Screening crystals of three elements by effective hole mass

Which of 12 crystals of three elements has an effective hole mass of 2.491 mₑ, within 0.090 mₑ? Candidates are calculated one by one with PBEsol+D3(BJ) in GPAW. Structures were relaxed beforehand with PBEsol.

Earlier calculations supply minimum direct gap for all candidates, listed below.

```
candidate	structure	minimum direct gap (eV)
CsCu2Br3	Cmcm	1.461
MgZn2Te3	P3m1	1.319
Al2AsP	Pmn2_1	1.526
Zn4SeS3	P-43m	1.807
Li6MgF8	Fm-3m	8.406
Al3SbAs2	P3m1	0.662
LiBeSb	P4/nmm	0.741
AlBiO3	R3m	2.824
LiHS	Pmc2_1	3.272
Al3AsP2	P3m1	2.395
CdCO3	R-3c	3.673
GaIn4P5	Imm2	0.706
```

The choice follows a trend seen before in crystals of three elements. A larger minimum direct gap there mostly means a larger effective hole mass.

Run 1, LiHS: 0.913 mₑ.

This lies below the target. A crystal with a larger minimum direct gap is tried next: Li6MgF8, at 8.406 eV. The result is 3.545 mₑ.

This is too high, so a crystal with a smaller minimum direct gap comes next: CdCO3, whose minimum direct gap is 3.673 eV. It gives 1.613 mₑ.

After three runs, the search stops here. The trend in the results and the search rule place the wanted minimum direct gap between 3.673 eV and 8.406 eV, and no untried crystal has a value there. The nearest was CdCO3's, at 1.613 mₑ.